## Choice of biaxial strain in the (0001) plane for a target mean nearest-neighbour distance in CaGe2 (P6_3mc)

Problem: at which biaxial strain in the (0001) plane does the mean nearest-neighbour distance of CaGe2 (P6_3mc) reach 2.7115 Å, within 0.0020 Å? Calculations with PBEsol in GPAW answer this. Runs can be carried out at 0, +1, +2 and +3 % and at no other setting.

First run: +1 %, result 2.6977 Å. With the value too low, the next setting is chosen on the side indicated by physics: stretching a crystal usually moves its atoms apart. This gives +2 %, with the result 2.7119 Å. The deviation from the target 2.7115 Å is within the tolerance. The search ends here. Interpolation between the runs gives about +1.97 % for exactly 2.7115 Å.